The target is a volume per atom of 13.521 Å³ for InCuF4 (C2/m), to within 0.020 Å³. The setting varied is biaxial strain in the (001) plane, and each run uses PBEsol in VASP. The data cover the settings -2.4, -1.6, -0.8 and 0 % and no others.

The first run, at 0 %, gives 13.973 Å³. The value so far is too high. Since stretching a crystal usually gives it more volume, the next setting is −0.8 %, on the side this points to. It gives 13.830 Å³.

Drawing a straight line through the two latest results puts the target near −2.53 %. At −2.4 %, the nearest setting, the result is 13.531 Å³. With that, the result lies within the tolerance, and the search stops after three runs.